The aim is to identify the share of As replaced by P for which the lattice parameter c of AlGaIn2As4 (P-42m) equals 5.73 Å to within 0.01 Å. This is addressed by calculations with VASP 6.6.1 at the PBEsol level. Only the settings 0, 25, 50, 75 and 100 % could be sampled in the runs.

The initial run is performed at 100 % and gives 5.68 Å.
A value that was too low was obtained at the extreme setting used first, so that only one side of the range was left to be searched. The calculation with 50 % gave 5.79 Å.
A straight line through the last two results reaches the target at about 77 %. The nearest available setting, 75 %, gives 5.73 Å.
The target value, 5.73 Å, is thus reached within the tolerance, and the search was stopped.